For NaLaSn2O6 (Fm-3m), the question was at which pressure its minimum direct gap would equal 3.454 eV, within 0.040 eV. It was answered with HSE06@PBE calculations run in GPAW 26.7.0. Before these calculations, all structures were relaxed with r2SCAN. The settings open to the runs were limited to 0, 2.5, 5 and 10 GPa.

At 10 GPa, the first result was 4.208 eV. Because the first run had already used an extreme setting and its value was too high, the search could only move in one direction. The next run used 2.5 GPa, which gave 3.666 eV. The straight line through the two latest points met the target at about -0.4 GPa. At 0 GPa, the nearest available setting, the result was 3.471 eV. This met the target within the tolerance. In all, three runs were made.